Which crystal has an elastic constant C44 of 69.37 GPa, within 5.00 GPa? There are 10 crystals that contain titanium to choose from. We calculate the elastic constant C44 for one at a time, with PET-OMAD-S in UPET 0.3.1. Start with what is known. Earlier calculations give the following formation energies for the candidates.

```
candidate            formation energy (eV/atom)
Ti2TaNbRu4 (P4/mmm)                      -0.493
TiNbSiC (R3m)                            -0.702
TiAlGa (I4_1md)                          -0.477
Zr2TiNb3 (P-6m2)                          0.169
Ti2VC2N (P-3m1)                          -1.189
TiMoSeS (P3m1)                           -0.865
TiNb2Ru3 (P4/mmm)                        -0.369
Ti4ZnSnN2 (P-6m2)                        -1.209
Ti3V3GaGe (R3)                           -0.319
Ti2GaCu (P4/mmm)                         -0.293
```

To choose, we look at earlier results for crystals that contain titanium. There, a lower elastic constant C44 mostly goes with a higher formation energy.

1. The first candidate is Ti4ZnSnN2. Its elastic constant C44 comes out as 81.71 GPa.
2. The value is above the target. The next candidate should have a higher formation energy. We take Ti2VC2N, whose formation energy is -1.189 eV/atom. The result is 208.26 GPa.
3. For Ti2VC2N the value moved the wrong way. The rule of thumb fails here. The formation energy alone does not decide the result. We continue. We are too high. A crystal with a higher formation energy should help. Ti3V3GaGe has -0.319 eV/atom and gives 57.47 GPa.
4. Draw a straight line through the last two points. It meets the target near a formation energy of -0.388 eV/atom. The closest remaining candidate is TiNb2Ru3 (-0.369 eV/atom). The result is 72.24 GPa.

This crystal meets the target of 69.37 GPa. We stop after four runs.